Finding the share of C replaced by Si at which Nb2CN (Amm2) reaches a target density

To determine at which share of C replaced by Si the density of Nb2CN (Amm2) comes to 7.436 g/cm³ (within 0.060 g/cm³), we performed a series of PBE calculations with Quantum ESPRESSO. Runs can be carried out only at 0, 33.3, 66.7 and 100 %, with no intermediate settings.

Starting at 0 %, we obtain 7.829 g/cm³. With the first run placed at one end of the range of settings and its result too high, all remaining candidates lie on a single side. Among them, 33.3 % comes next, and it gives 7.405 g/cm³. The result lies close enough to 7.436 g/cm³ to fall within the tolerance, and no further runs are needed. Interpolation between the runs places the setting for exactly 7.436 g/cm³ at roughly 30.9 %.